## Finding a crystal with a given formation energy among crystals that contain boron

Which crystal has a formation energy of −0.265 eV/atom, within 0.050 eV/atom? There are 13 crystals that contain boron to choose from. We calculate the formation energy for one at a time, with LDA in SIESTA. We already know the mean nearest-neighbour distance of every candidate from earlier calculations. The values are as follows.

```
candidate          mean nearest-neighbour distance (Å)
AlBSbAs (P3m1)                                    2.31
GaBN2 (P-6m2)                                     1.68
TlBAsP (R3m)                                      2.15
Al5B2Sb2As5 (R3m)                                 2.34
Al2B2AsN3 (Cm)                                    1.63
AgGeB (P6_3/mmc)                                  2.31
BN (rock salt)                                    1.73
AlBP2 (Cm)                                        2.05
BS (wurtzite)                                     1.90
Al3GaB2N6 (Cm)                                    1.64
TiNbB2 (P4/mmm)                                   2.25
B2AsN (P3m1)                                      1.71
B2AsN (P-4m2)                                     1.76
```

Earlier results for crystals that contain boron show that those with a larger mean nearest-neighbour distance mostly have a higher formation energy. We use this to choose the next candidate.

The first candidate is AlBP2. Its formation energy comes out as −0.071 eV/atom. The value exceeds the target. Next is BS, with a smaller mean nearest-neighbour distance, namely 1.90 Å. The calculation gives 0.196 eV/atom. For BS the value moved the wrong way. The rule of thumb fails here. The mean nearest-neighbour distance alone does not decide the result. We continue. We are too high. A crystal with a smaller mean nearest-neighbour distance should help. Al3GaB2N6 has 1.64 Å and gives −1.270 eV/atom. By a linear estimate, the target needs a mean nearest-neighbour distance of about 1.82 Å. The nearest crystal left is B2AsN (P-4m2), with 1.76 Å. Its value is −0.237 eV/atom. This crystal meets the target of −0.265 eV/atom. We stop after four runs.